The search looks for the pressure that brings the Fermi velocity of TiIr3 (Cu3Au type) to 5.06 ×10⁵ m/s within 0.01 ×10⁵ m/s, using r2SCAN calculations in the unnamed plane-wave code. Each run must use one of the following settings: 0, 2, 4, 6 and 8 GPa.

A first run at 0 GPa yields 4.88 ×10⁵ m/s. The first run used an end of the available range and gave a value below the target. Only settings on one side remain, so 4 GPa is run next. It gives 4.97 ×10⁵ m/s. From a straight line through the last two results, the target lies near 8.0 GPa. At 8 GPa, the closest available setting, the result is 5.05 ×10⁵ m/s. The result lies within the tolerance of the target, and the search stops after three runs.